**Finding the biaxial strain in the (001) plane that gives Hf2Au (I4/mmm) a chosen density**

Here we want to know what biaxial strain in the (001) plane brings the density of Hf2Au (I4/mmm) to 15.34 g/cm³, within a tolerance of 0.02 g/cm³. Each step is a calculation with WC using GPAW. Keep in mind that runs can only be done at the following settings: 0, +1.5, +3 and +4.5 %.

To begin, a run at +4.5 % yields 14.97 g/cm³.

So far the value is too low. Since stretching a crystal usually lowers its density, the next setting should lie on the side this points to, so we try +3 %. It gives 15.07 g/cm³.

From the last two runs, a linear estimate puts the target at roughly −1.1 %. We take 0 %, the nearest available setting, and obtain 15.34 g/cm³.

That is within the tolerance of the target, so the search is finished.